**Finding the thickness of a film with (010) faces at which ZrTiPb2O6 (Amm2) reaches a target mean nearest-neighbour distance**

We sought the thickness of a film with (010) faces at which the mean nearest-neighbour distance of ZrTiPb2O6 (Amm2) reaches 2.039 Å, within 0.002 Å, using MACE-MPA-0+D3(BJ) calculations in MACE. Only the settings 4, 8, 12 and 16 Å are accessible in the present set of runs.

Our initial setting of 16 Å gives 2.049 Å.

8 Å was tried next, because the first run, made at the end of the range of settings, gave a value that was too high and left candidates on one side only. It gave 2.038 Å. No further settings were tried, as this value falls within the tolerance. The search thus required two runs.